**Among crystals that contain gallium, a crystal with the wanted maximum zone-centre phonon frequency without LO shift**

This search covers 11 crystals that contain gallium and looks for a maximum zone-centre phonon frequency without LO shift of 314.47 cm⁻¹ within 20.00 cm⁻¹, using PET-OMAD-S as implemented in UPET 0.3.1 for one candidate after another. Each candidate's mean atomic mass is known in advance and given below.

| candidate | structure | mean atomic mass (u) |
|---|---|---|
| ScGa2In3N6 | P3m1 | 51.08 |
| Ga4In3As7 | R3m | 81.99 |
| GaRu2P | P2_1 | 75.71 |
| GaAlSb2 | C2/m | 85.06 |
| Ga5Bi3P2 | Imm2 | 103.75 |
| Ga6SbAs2P3 | P3m1 | 65.24 |
| GaInBAs3 | P3m1 | 70.02 |
| GaSb2P3 | I-4m2 | 67.69 |
| CaGaGeH | P3m1 | 45.86 |
| AlGaHgTe4 | I-4 | 115.38 |
| YAlGa2N4 | I-4m2 | 38.92 |

To pick candidates we lean on earlier results for crystals that contain gallium: those with a higher mean atomic mass mostly have a lower maximum zone-centre phonon frequency without LO shift.

First up is Ga6SbAs2P3, with a result of 355.67 cm⁻¹. To bring the value down we choose a higher mean atomic mass: GaSb2P3 has 67.69 u and gives 346.12 cm⁻¹. That is too high, so next we take a crystal with a higher mean atomic mass: GaInBAs3, whose mean atomic mass is 70.02 u. It gives 607.41 cm⁻¹. The result for GaInBAs3 moved away from the target, against the rule of thumb, so the mean atomic mass is not all that counts. We carry on with the search. To bring the value down we choose a higher mean atomic mass: Ga5Bi3P2 has 103.75 u and gives 328.04 cm⁻¹. That is within the tolerance, so this is the crystal we were looking for.